Tuning the mean nearest-neighbour distance of Si6Ge3Sn3N16 (P1) by biaxial strain in the (010) plane

Calculations with PET-OMat-S+D3(BJ) in UPET 0.3.1 are used to find the biaxial strain in the (010) plane that brings the mean nearest-neighbour distance of Si6Ge3Sn3N16 (P1) to 1.762 Å, within 0.001 Å. Calculations can be done at -2.25, -1.5, -0.75 and 0 % and at no other setting.

The first value, obtained at 0 %, is 1.773 Å. It is known that stretching a crystal usually moves its atoms apart. With the current value too high, the search continues at -0.75 %, which yields 1.767 Å. A straight line through the last two runs reaches the target at about -1.37 %. The nearest setting available is -1.5 %, which gives 1.762 Å. With this value the target of 1.762 Å is met, and no further run is needed.